Task: find the strain along [010] under uniaxial stress that brings the volume per atom of BaHf2O5 (C2/m) to 14.694 Å³ (tolerance 0.006 Å³). Method: PBEsol, program: VASP 6.6.1. The calculations are restricted to the settings 0, +0.75, +1.5 and +2.25 %.

First run: 0 %, result 14.662 Å³. The current result is too low. It is known that stretching a crystal usually gives it more volume. The search therefore moves to +1.5 %, which yields 14.733 Å³. A line through the last two points meets the target at about +0.68 %. The run at +0.75 %, the nearest setting, yields 14.695 Å³. The deviation from the target 14.694 Å³ is within the tolerance. The search ends here.